This search looks for the strain along [100] under uniaxial stress that brings the volume per atom of CsCrP2Te7 (C2) to 40.43 Å³ within 0.02 Å³. All runs use PBE in VASP. Runs are possible only at the following settings: -2, -1, 0, +1 and +2 %.

The search begins at 0 %, which gives 40.21 Å³. The value so far is too low. Because stretching a crystal usually gives it more volume, the next run uses +1 %, which gives 40.32 Å³.

A straight line through the last two runs reaches the target at about +2.0 %. The nearest available setting is +2 %, which gives 40.42 Å³. Being within the tolerance, this result concludes the search.